The formation energy across crystals that contain magnesium and the choice of a candidate

The task is to identify, among 9 crystals that contain magnesium, a crystal whose formation energy equals -2.73 eV/atom within 0.09 eV/atom. Calculations are performed with SCAN in VASP 6.6.1 for one candidate at a time.

The following table lists the volume per atom of each candidate, as known from earlier calculations.

```
candidate      structure  volume per atom (Å³)
LaMgAlO4            I4mm                11.928
Mg2BeCd2HgSe6         Pm                25.655
MgZnCd2O4           Amm2                14.547
Mg4SiGeO8          F-43m                 9.615
Mg3As2             Pn-3m                23.184
K2MgO2              Immm                17.838
Mg4TiSiO8          F-43m                 9.867
Li2MgTl          Heusler                17.962
MgCo2S4           spinel                16.525
```

Earlier results for crystals that contain magnesium show that those with a larger volume per atom mostly also have a higher formation energy, and this guides the choice of the next candidate.

We begin with MgZnCd2O4, and the calculation gives -1.70 eV/atom. Since the result lies above the target, we turn to a crystal with a smaller volume per atom, namely Mg4SiGeO8 at 9.615 Å³. It gives -2.88 eV/atom. From the last two results on a straight line, the target lies at about 10.242 Å³ in volume per atom. The run on Mg4TiSiO8 (9.867 Å³) gives -3.18 eV/atom. Against the expectation, the value for Mg4TiSiO8 lies further from the target, which shows that the volume per atom does not determine the outcome by itself. We proceed with the search. Since the result lies below the target, we turn to a crystal with a larger volume per atom, namely LaMgAlO4 at 11.928 Å³. It gives -2.78 eV/atom. That agrees with the target of -2.73 eV/atom closely enough, so this is the crystal in question, and the search stops.